Using PET-MAD-S 1.6 in UPET 0.3.1, we look for the biaxial strain in the (111) plane that gives NaBr (rock salt) a strain normal to the plane of -1.240 %, within 0.100 %. Only a discrete set of settings can be examined here, namely -1.5, -0.75, +0.75 and +1.5 %.

We begin at -1.5 % and obtain 1.213 %. The value so far is too high. Since a crystal that is stretched in a plane usually gets thinner across it, the next setting lies on the side that corrects this, and it is -0.75 %. It gives 0.579 %. By a linear estimate from the two latest runs the target lies at about +1.40 %, so the next run is made at +1.5 %, the nearest setting available. It gives -1.272 %. With this result inside the tolerance, the search is complete. It took three runs.